At which pressure does the lattice parameter b of Ga2Cd3Pt3 (Pmm2) reach 5.74 Å, within 0.02 Å? I answer this with PBEsol calculations in VASP 6.6.1. Calculations can be run at 0, 4, 8 and 16 GPa, but not at values in between or beyond these.

My first run is at 0 GPa and gives 5.80 Å. So far the result has been too high. Pressure usually shortens the lattice parameters, which is why I chose 8 GPa for the next run. The result was 5.65 Å.

The straight line through the last two results crosses the target at about 3.2 GPa. At the nearest setting, 4 GPa, I get 5.71 Å. Between the neighbouring settings 0 GPa and 4 GPa the result passes 5.74 Å, but it lands within the tolerance at neither. The nearest result is 5.71 Å, at 4 GPa. A straight-line estimate places the target at about 2.7 GPa.

All runs described so far are summarized below, listed in the order they were made.

```
pressure (GPa)  b (Å)
0                5.80
8                5.65
4                5.71
```